I looked for a crystal among 14 crystals that contain magnesium with an effective electron mass of 0.275 mₑ, within 0.030 mₑ, calculating the effective electron mass for one candidate at a time with PBE in VASP. The band gap of each candidate is known from earlier calculations and is listed below.

| candidate | structure | band gap (eV) |
|---|---|---|
| Mg2ZnO3 | P-6m2 | 1.841 |
| Mg3CdSe2S2 | P3m1 | 2.051 |
| MgCd4TeS4 | I-4m2 | 0.624 |
| MgZn5Pb2Te8 | P3m1 | 0.883 |
| MgPb2F6 | P-3m1 | 4.566 |
| MgGe2O5 | Cmcm | 2.131 |
| Mg4MnO5 | R-3m | 0.907 |
| MgTiGeSnO6 | R3 | 1.178 |
| Mg2Zn3Te4Se | R3m | 0.613 |
| MgHg3Ge2Se8 | C2 | 0.520 |
| MgCd3S4 | P-43m | 1.571 |
| Mg9Zn2CdO12 | C2/m | 2.758 |
| Mg2Hg3SeS4 | R3m | 0.356 |
| Mg2ZnCdTe4 | Cm | 1.330 |

Earlier results for crystals that contain magnesium show that those with a larger band gap mostly have a larger effective electron mass. I used this to guide the choice of the next candidate. For the first candidate, Mg2ZnCdTe4, the calculation gives 0.130 mₑ. The value is below the target. Moving to a larger band gap, I calculated MgCd3S4, whose band gap is 1.571 eV, and found 0.170 mₑ. Because this is too low, I picked Mg3CdSe2S2 next, with a larger band gap (2.051 eV). The calculation yields 0.203 mₑ. A linear estimate from the last two points gives a band gap of about 3.098 eV, so I chose Mg9Zn2CdO12, whose band gap of 2.758 eV is the nearest among the remaining candidates. This gives 0.327 mₑ. From a linear estimate based on the last two results, the target corresponds to a band gap near 2.462 eV. The closest remaining candidate is MgGe2O5, with 2.131 eV. Its result is 0.286 mₑ. The search therefore ends here, with this crystal as the one sought.